Which pressure brings the lattice parameter c of SiGe2C (P-6m2) to its target value

At what pressure does the lattice parameter c of SiGe2C (P-6m2) come to 6.053 Å, within 0.070 Å? To answer this, we ran calculations with rev-vdW-DF2 in VASP at a sequence of settings. The calculations could only be carried out at 0, 2, 4 and 6 GPa, so the answer has to be read from these settings.

Our starting point was 0 GPa, where the calculation gave 6.877 Å.

The value obtained so far was too high, and since pressure usually shortens the lattice parameters, the search moved to 4 GPa, which gave 5.536 Å.

Drawing a straight line through the two most recent results puts the target near 2.5 GPa. We therefore chose 2 GPa, which is as close as the settings allow, and found 6.007 Å.

The result matches the target of 6.053 Å within the tolerance, and with three runs made the search was finished.